Which biaxial strain in the (0001) plane gives NaS (P-62m) the wanted minimum direct gap

Goal: find the biaxial strain in the (0001) plane at which the minimum direct gap of NaS (P-62m) reaches 1.564 eV, within 0.007 eV. Calculations with PBEsol in CP2K 2026.2 are used to answer this. The geometries used here come from an earlier relaxation with PBE. Runs can be done at 0, +0.8, +1.6 and +2.4 % only.

At 0 %, the first calculation returns 1.516 eV. Undershoot on run one, taken at the limit of the settings. Moving inward to +1.6 %, the value is 1.585 eV. A straight line through the last two runs reaches the target near +1.11 %. The nearest available setting is +0.8 %, which gives 1.552 eV. Outcome: nothing within tolerance. Results for the neighbouring settings +0.8 % and +1.6 % lie on either side of 1.564 eV. +0.8 % comes closest with 1.552 eV, and a straight line between the two reaches the target at about +1.09 %.